Our task is to locate the share of Cd replaced by Mg that brings the volume per atom of CdO (wurtzite) to 15.353 Å³, within 0.200 Å³, by means of AM05 calculations in SIESTA 5.4.2. Calculations are available only at the following settings: 0, 25, 50 and 75 %.

A first calculation at 75 % gives a value of 13.273 Å³. The first run was placed at one end of the range of settings, and its result came out too low. Only settings on one side are left to try, so the search moves to 50 %, which gives 14.351 Å³. A straight line through the last two runs reaches the target at about 27 %. The nearest available setting is 25 %, which gives 15.433 Å³. This lies within the tolerance of the target, and the search ends here after three runs.